KNaTa2O6 (Amm2): which pressure gives a volume per atom of 12.227 Å³, to within 0.030 Å³? Calculations with PBEsol in VASP 6.6.1 should answer this. Possible settings for the runs: 0, 2.5, 5, 7.5 and 10 GPa only.

The first calculation, at 2.5 GPa, comes out at 12.361 Å³. 7.5 GPa next, because the value is too high and pressure lowers the volume per atom. Result: 12.092 Å³. Drawing a straight line through the last two points puts the target near 5.0 GPa. The closest setting on offer is 5 GPa. Result: 12.223 Å³. This is close enough to 12.227 Å³, so the search ends here, after three runs.